Among crystals of space group Amm2, a crystal with the wanted density

Goal: find, among 12 crystals of space group Amm2, a crystal whose density is 4.41 g/cm³ give or take 0.30 g/cm³. Method: r2SCAN, code: VASP 6.6.1, one crystal per run.

For every candidate we already know the mean atomic mass. It is listed below.

| candidate | mean atomic mass (u) |
|---|---|
| ScCuSn2O6 | 44 |
| Sc2Al3InN6 | 31 |
| Ti3MoSi8 | 39 |
| VWBC | 64 |
| Ti3Cu5IrW | 84 |
| CsScHf2O6 | 63 |
| HfTi3Si8 | 46 |
| Ta2NbCN2 | 82 |
| La2Pd4AsP3 | 87 |
| NiPd5Ge3 | 90 |
| FeCo3Ni4B4 | 43 |
| NbAlSn2O6 | 45 |

For crystals of space group Amm2, earlier results show a density that is mostly higher where the mean atomic mass is higher. We let this guide which candidate to try.

1. We start with Ti3Cu5IrW, which gives 10.13 g/cm³.
2. Above target, so we go to Ti3MoSi8, whose mean atomic mass is lower at 39 u. Result: 4.56 g/cm³.

That is close enough to 4.41 g/cm³, and this crystal is the one we were after.